For BiSbTe2S (single layer), the biaxial strain in its plane is adjusted until the calculated film height lies within 0.02 Å of 6.83 Å. All runs use PBEsol in VASP. Runs can be performed at 0, +1.5, +3 and +4.5 %, and at no other setting.

The search begins at 0 %, where the value obtained is 6.90 Å. An extreme setting was used first and gave a value above the target. The search is thus confined to the settings on the opposite side, of which +1.5 % is taken next. It yields 6.79 Å. The search ends without a setting within the tolerance. The neighbouring settings 0 % and +1.5 % give results on either side of 6.83 Å. The nearest result is that of +1.5 %, 6.79 Å. A straight line between the two results gives the target at approximately +1.0 %.